In this exercise, the thickness of a film with (110) faces is varied until the mean nearest-neighbour distance of ZnO (P4_2/mnm) lies within 0.0020 Å of 1.9107 Å. The mean nearest-neighbour distance is calculated with PBEsol in the unnamed plane-wave code. The settings that can be run are 5.9, 9.8, 13.7 and 17.6 Å, and nothing in between.

At 5.9 Å, the first run gives 1.8696 Å. Since the starting setting was an extreme one and its result came out too low, the search can only move in one direction. Trying 9.8 Å gives 1.8977 Å. Further along the same way, at 13.7 Å, the result is 1.9093 Å. That is close enough to 1.9107 Å to lie within the tolerance, so the search stops after three runs.